Here's the question: at which biaxial strain in the (11-20) plane does the strain normal to the plane of Sn3N4 (P6_3/m) reach -2.43 %, to within 0.20 %? We answer it with PBE calculations in VASP 6.6.1. The runs available to us cover -2, -1, +1 and +2 %, and nothing in between.

First we try -2 %, which gives 2.09 %. So far the result is too high. We know that a crystal that is stretched in a plane usually gets thinner across it. That points us to -1 %, which comes out at 1.08 %.

From a linear estimate based on the last two runs, the target should be near +2.5 %, so the next run is at +2 %, the nearest available, giving -2.52 %. So we are within the tolerance of the target and can stop here.